## Which share of Se replaced by Te gives VSbSe4 (single layer) the lattice parameter b I want

Goal: a lattice parameter b of 6.576 Å for VSbSe4 (single layer), within 0.020 Å, by adjusting the share of Se replaced by Te. Calculations: SevenNet-0, SevenNet 0.13.0. I have 0, 25, 50 and 75 % to choose from when setting up runs, and nothing in between.

The first run, at 50 %, gives 6.927 Å. The value is above the target. To see which direction lowers it, I ran 75 % next and got 7.053 Å. Wrong direction. Next is 25 %, on the other side, giving 6.825 Å. Right direction, not far enough yet. Next is 0 %, giving 6.580 Å. This lies within the tolerance, which ends the search after four runs.

All runs mentioned so far, in the order I made them:

```
share replaced (%)  b (Å)
50                  6.927
75                  7.053
25                  6.825
0                   6.580
```